### Selection of crystals that contain rhodium by maximum atomic spin moment

Which of 15 crystals that contain rhodium has a maximum atomic spin moment of 2.1 μB, within 0.2 μB? The maximum atomic spin moment is calculated for one candidate at a time with LDA in FLEUR MaX-R8.1. Structures had previously been relaxed with PBEsol. Earlier calculations give the following densities of states near the Fermi level for the candidates.

| candidate | structure | DOS within 0.2 eV of the Fermi level (states/eV per atom) |
|---|---|---|
| NiPd2Rh | Pmm2 | 1.9 |
| EuRh2As2 | I4/mmm | 0.9 |
| CeIn3Hg2Rh | P-4m2 | 1.2 |
| Fe4Co3Rh | P4/mmm | 1.0 |
| Co3Rh | P-6m2 | 1.4 |
| Fe2CoRh | Cmmm | 1.1 |
| CeIn3Cd2Rh | P-4m2 | 1.2 |
| MnNiRhSn | F-43m | 0.8 |
| Mn2CoRhGe2 | P-6m2 | 0.8 |
| MnCoRhGe | F-43m | 0.4 |
| MnRh2Sn | Heusler | 0.6 |
| GdIn5Rh | P4/mmm | 0.4 |
| CrRh3 | Cu3Au type | 0.9 |
| PrIn5Rh | P4/mmm | 1.7 |
| MnRh2Si | Heusler | 0.6 |

Candidates are selected according to a trend among crystals that contain rhodium: earlier results show that a higher density of states near the Fermi level mostly goes with a smaller maximum atomic spin moment.

The first candidate, MnCoRhGe, gives a maximum atomic spin moment of 3.2 μB. Too high, so the search turns to a higher density of states near the Fermi level, choosing MnRh2Si (0.6 states/eV per atom), which gives 3.4 μB. The value for MnRh2Si runs against the expected trend, and density of states near the Fermi level alone does not determine the outcome. To lower the result, EuRh2As2, with a higher density of states near the Fermi level of 0.9 states/eV per atom, is calculated next: 6.6 μB. Against the rule of thumb, EuRh2As2 lies further from the target, a sign that density of states near the Fermi level is not all that counts. To lower the result, NiPd2Rh, with a higher density of states near the Fermi level of 1.9 states/eV per atom, is calculated next: 0.5 μB. The last two results, joined by a straight line, point to a density of states near the Fermi level near 1.6 states/eV per atom. Among those left, PrIn5Rh at 1.7 states/eV per atom is closest, and it gives 2.0 μB. This meets the target of 2.1 μB within the tolerance, so the crystal is the one looked for.